The task is to pick from 17 crystals that contain molybdenum the one whose maximum zone-centre phonon frequency without LO shift is 397.40 cm⁻¹, to within 30.00 cm⁻¹. Each candidate in turn is calculated with SevenNet-l3i5, using SevenNet. We already know the volumes per atom from earlier calculations. They are:

| candidate | structure | volume per atom (Å³) |
|---|---|---|
| NbVMo | I4mm | 15.689 |
| W3MoSi7Ge | Cm | 13.927 |
| CuAg2Mo2 | I4mm | 15.439 |
| VMo2Si2N5 | R3m | 8.918 |
| MoTeBr | F-43m | 26.078 |
| TiMo3 | Cmmm | 16.008 |
| WMoN2 | P-6 | 10.951 |
| Al2Mo | antifluorite | 19.181 |
| RuMoCN | P3m1 | 10.575 |
| ReMoTeO9 | Amm2 | 15.772 |
| MoSiGe | F222 | 14.646 |
| Ti4V2MoN7 | R3m | 9.482 |
| Ni2RuMo3Si3 | P3m1 | 14.993 |
| MoTeO6 | P2_1/m | 14.321 |
| WMo2Si2Ge4 | C2/m | 14.877 |
| TaVMoC3 | P3m1 | 10.286 |
| TiMo6 | Fmmm | 15.951 |

Earlier results on crystals that contain molybdenum show volume per atom and maximum zone-centre phonon frequency without LO shift moving in opposite directions in most cases. So a larger volume per atom points to a lower maximum zone-centre phonon frequency without LO shift.

We start with WMoN2, which gives 684.80 cm⁻¹.

The result exceeds the target, so a larger volume per atom is needed. CuAg2Mo2 has 15.439 Å³ and gives 266.92 cm⁻¹.

Assuming a straight line through the last two results, the target lies at a volume per atom of about 14.038 Å³. We pick W3MoSi7Ge, whose volume per atom of 13.927 Å³ is closest, and get 471.16 cm⁻¹.

A linear estimate from the last two points gives a volume per atom of about 14.473 Å³. Of those left, MoTeO6 comes nearest, with 14.321 Å³. It gives 940.21 cm⁻¹.

The rule of thumb failed for MoTeO6. Its result is further from the target, so volume per atom is not the whole story. The search continues. Since the value is too high, the next candidate has a larger volume per atom. That is Ni2RuMo3Si3, with 14.993 Å³. Its result is 382.29 cm⁻¹.

This is the crystal we looked for.